The task is to determine the strain along [0001] under uniaxial stress that brings the uniaxial stress of Ti (P6/mmm) to -3.63 GPa, allowing a deviation of 0.40 GPa. Each run is an SCAN calculation in GPAW. Consider only -1.5, -0.75, +0.75 and +1.5 %, since runs at any other setting are not possible here.

The run at +1.5 % returns 3.64 GPa. The value so far is too high. Since more stretching needs more tensile stress, the next setting is +0.75 %. It gives 1.89 GPa. The line through the two most recent results meets the target at roughly -1.62 %. Rounded to an available setting, this is -1.5 %, giving -3.87 GPa. Since this agrees with the target -3.63 GPa within the tolerance, the search stops here.